At what biaxial strain in the (0001) plane is the volume per atom of Si5Ge3 (P3m1) equal to 20.67 Å³, within 0.05 Å³? We settle this with Tersoff calculations in LAMMPS 22 Jul 2025. Keep in mind that the runs are limited to -3, -2, -1 and 0 %.

At 0 %, the first result is 20.95 Å³. So far the result is too high. We know that stretching a crystal usually gives it more volume. That points us to -1 %, and this run gives 20.64 Å³. That meets the target, so we stop after two runs.